The search determines the biaxial strain in the (100) plane at which the in-plane stress of CaMgHN (I4_1md) reaches 1.549 GPa to within 0.200 GPa, using PBE+D3(BJ) calculations in VASP. The runs are restricted to -1.5, -0.75, +0.75 and +1.5 %.

A first calculation at +0.75 % yields 1.171 GPa. It is known that more stretching needs more tensile stress. As the value obtained so far is too low, +1.5 % is chosen next and yields 2.229 GPa. The target of 1.549 GPa lies between the results for the adjacent settings +0.75 % and +1.5 %, neither of which is within the tolerance. The search therefore ends without a match. The nearest result, 1.171 GPa, belongs to +0.75 %, and linear interpolation places the target at about +1.02 %.